**Screening crystals of space group R-3 for a given elastic constant C13**

Aim: among 9 crystals of space group R-3, find one with an elastic constant C13 of 88.5 GPa (tolerance 3.0 GPa). Each candidate is calculated in turn with r2SCAN+D3(BJ), using the unnamed plane-wave code. Mean nearest-neighbour distance for each candidate, from earlier calculations:

```
candidate,mean nearest-neighbour distance (Å)
NaNbO3,1.98
MgSnO3,2.03
Lu2O3,2.17
NaTaO3,2.00
MgTiO3,1.90
CdPSe3,2.31
Al2O3,1.84
CdAsSe3,2.41
MgGeO3,1.89
```

Earlier results for crystals of space group R-3 show that those with a larger mean nearest-neighbour distance mostly have a lower elastic constant C13. Used this to choose the next candidate.

The first crystal calculated is Lu2O3, giving 70.2 GPa. That is below the target. Moved to a smaller mean nearest-neighbour distance with MgSnO3, at 2.03 Å. Result: 88.3 GPa. Match found: this is the crystal that was looked for. Search closed.